**Tuning the density of CuPtAsS2 (Cmc2_1) by strain along [010] under uniaxial stress**

For CuPtAsS2 (Cmc2_1), we need the strain along [010] under uniaxial stress at which its density comes to 7.56 g/cm³ within 0.01 g/cm³. We find it with PET-MAD-S 1.6 runs in UPET. The available settings are -2.4, -1.2, 0, +1.2 and +2.4 %, and runs are limited to these.

First, at 0 %: 7.50 g/cm³. So far the result is too low. Given that stretching a crystal usually lowers its density, -2.4 % is the natural next step, and it gives 7.56 g/cm³. This lies within the tolerance of the target, so the search ends after two runs.